We are looking among 10 films that contain strontium for one with an electron affinity of 1.69 eV, to within 0.07 eV. Each candidate is calculated separately with PBE0@PBE in GPAW. The crystal structures were relaxed beforehand with PBEsol, not with the method used for these values. The following table collects the band gap of the candidates from earlier calculations.

```
candidate       crystal structure    film  band gap (eV)
SrSnS3(010)                  Pnma   5.8 Å           3.34
BaSrO2(110)                P4/mmm   8.0 Å           3.83
SrCaF4(101)                P4/mmm  12.9 Å           9.23
SrMgO2(001)                  Pnma  16.3 Å           5.15
SrLi4P2(10-10)               R-3m   6.1 Å           1.35
SrCaO4(100)                  I422   4.9 Å           5.00
Sr2MgB2O6(100)               C2/m  11.8 Å           5.58
Sr2ZnWO6(010)              P2_1/c   5.6 Å           5.42
Sr2SO(11-20)                 R-3m   5.9 Å           3.35
NaSrAs(10-10)               P-62m  20.2 Å           1.74
```

Earlier results for films that contain strontium show that those with a larger band gap mostly have a smaller electron affinity. We use this to guide the choice among the candidates.

The first candidate is Sr2ZnWO6(010). Its electron affinity comes out as 1.47 eV. The result is below the target. We move to a smaller band gap and pick SrCaO4(100) (5.00 eV), which gives 0.75 eV. The result for SrCaO4(100) moved away from the target, against the rule of thumb, so the band gap is not all that counts. We carry on with the search. To bring the value up we choose a smaller band gap: SrSnS3(010) has 3.34 eV and gives 3.88 eV. To bring the value down we choose a larger band gap: BaSrO2(110) has 3.83 eV and gives 0.74 eV. The linear estimate says a band gap of about 3.68 eV. We pick Sr2SO(11-20), whose band gap of 3.35 eV is the closest available, and obtain 1.71 eV. The result lies within the tolerance, so this crystal is the one we wanted.